Volume per atom as the selection criterion among crystals that contain boron

Which of 10 crystals that contain boron has a volume per atom of 8.9 Å³, within 0.3 Å³? To answer this, MACE-MPA-0 calculations in MACE were run for one candidate at a time.

Each candidate's mean atomic mass was available in advance and is tabulated here.

```
candidate         mean atomic mass (u)
Fe4B3 (C2/c)                      36.5
GaBP2 (P-4m2)                     35.6
GaBAs2 (F-43m)                    57.6
FeCoB (Pbcm)                      41.9
CrMoB4 (P6/mmm)                   31.9
YGa4BN6 (P3m1)                    38.6
GaB5Sb2As4 (Cm)                   55.6
Al2B4PN5 (P3m1)                   16.5
ScIn6BN8 (P-42m)                  53.5
Na2AlBC2 (P-6m2)                  18.0
```

The choice of candidates followed a trend seen in earlier results for crystals that contain boron: where the mean atomic mass was higher, the volume per atom was mostly larger as well.

The search began with GaBP2, which gave 15.6 Å³. The result lay above the target. The next candidate, Na2AlBC2, had a lower mean atomic mass (18.0 u) and gave 12.4 Å³. Above target, so the search moved to a lower mean atomic mass: Al2B4PN5 (16.5 u) gave 8.9 Å³. This crystal met the target, so the search stopped here.